# Finding the biaxial strain in the (110) plane that gives LaCuSeO (P4/nmm) the wanted mean nearest-neighbour distance

This search looks for the biaxial strain in the (110) plane that gives LaCuSeO (P4/nmm) a mean nearest-neighbour distance of 2.414 Å, within 0.001 Å. All runs use PBEsol in VASP. Runs can only be done at the following settings: -1.5, -1, -0.5 and 0 %.

The first result, at -0.5 %, is 2.417 Å. Given that stretching a crystal usually moves its atoms apart, and with the last value too high, the search moves on to -1.5 %. That run gives 2.412 Å. The last two runs, joined by a straight line, point to about -1.10 %. So we take -1 %, the closest available setting, which gives 2.414 Å. The target of 2.414 Å is met within the tolerance, and the search ends here.